### Screening crystals that contain gallium by their bulk modulus

Our question is which of 15 crystals that contain gallium has a bulk modulus equal to 60 GPa, within a tolerance of 4 GPa. We answer it by calculating one candidate at a time, with PET-OMat-S+D3(BJ) in UPET 0.3.1. For each candidate, the mean nearest-neighbour distance is known from earlier calculations and is shown below.

| candidate | mean nearest-neighbour distance (Å) |
|---|---|
| AlGa4Sb5 (R3m) | 2.655 |
| Ga3SbAsP (Cm) | 2.439 |
| Al3Ga3Sb3As2P (P31c) | 2.472 |
| Al3GaBi2Sb2 (C2) | 2.690 |
| Al6GaAs7 (I-4m2) | 2.455 |
| Y4AlGaN6 (R3) | 2.050 |
| Al3GaIn2P6 (Cm) | 2.382 |
| Ga3InSe4 (Cm) | 2.495 |
| Ga5InP6 (P3m1) | 2.376 |
| GaInP2 (P3m1) | 2.410 |
| Ga3Te2Se (Cm) | 2.527 |
| GaIn2P3 (Cmc2_1) | 2.422 |
| SrGaGeH (P3m1) | 2.118 |
| Ga4Se3S (P3m1) | 2.440 |
| AlGaInN3 (Cm) | 1.950 |

It helps to know a trend seen in earlier results for crystals that contain gallium: a larger mean nearest-neighbour distance usually comes with a lower bulk modulus. We rely on this trend when picking candidates.

To begin with, we calculate GaIn2P3 and find a bulk modulus of 70 GPa. Since the value is too high, the next candidate should have a larger mean nearest-neighbour distance. We take Al3Ga3Sb3As2P (2.472 Å) and find 61 GPa. This completes the search: Al3Ga3Sb3As2P reaches 61 GPa, which meets the target. It took two runs in all.